We look for a minimum direct gap of 1.81 eV, to within 0.07 eV, among 13 crystals that contain cadmium, calculating the candidates one by one with r2SCAN+D3(BJ) in GPAW 26.7.0. The geometries were not relaxed in this step, but earlier with PBEsol. The mean atomic mass needs no new calculation. The values for all candidates are these:

\begin{tabular}{lrr}
\hline
candidate & structure & mean atomic mass (u) \\
\hline
AlCdSbS4 & I-4 & 55.6 \\
Mg3Cd3Se5S & P3m1 & 69.8 \\
Cd3Hg3Se5S & P3m1 & 113.8 \\
MgCdSe2 & P3m1 & 73.7 \\
MgZnCdS3 & P3m1 & 49.7 \\
Cd2HgSeS2 & P3m1 & 94.8 \\
ZnCdTeSe & P3m1 & 96.1 \\
MgCd3S4 & P-4m2 & 61.2 \\
CdS & wurtzite & 72.2 \\
MgCdSeS & R3m & 61.9 \\
Cd2TeSe & P-4m2 & 107.8 \\
ZnCdSe2 & P3m1 & 83.9 \\
K2CdCl2F2 & I4/mmm & 42.8 \\
\hline
\end{tabular}

Within crystals that contain cadmium, earlier results show the mean atomic masses and minimum direct gaps mostly moving in opposite directions, with a higher mean atomic mass usually meaning a smaller minimum direct gap. This is what guides our choice. We start with MgZnCdS3, which gives 2.31 eV. The result is above the target, so we pick a crystal with a higher mean atomic mass. MgCd3S4, at 61.2 u, gives 2.03 eV. Drawing a straight line through the last two points, we expect the target at a mean atomic mass of roughly 70.2 u. Mg3Cd3Se5S, with 69.8 u, is nearest among those left. Its result is 1.85 eV. This is the crystal we were looking for, and the search ends here.